# Search for the biaxial strain in the (010) plane that gives TaNbAsP (Imm2) the wanted mean nearest-neighbour distance

For TaNbAsP (Imm2), the biaxial strain in the (010) plane was sought at which the calculated mean nearest-neighbour distance equals 2.564 Å within 0.002 Å. All runs used LAK in VASP 6.6.1. Only the settings -3.6, -2.4, -1.2 and 0 % were accessible in the calculations.

The search begins at -2.4 %, where the result is 2.550 Å. Given that stretching a crystal usually moves its atoms apart, and that the value so far is too low, the next setting is -1.2 %. It gives 2.563 Å. This lies within the tolerance, so the search ends here.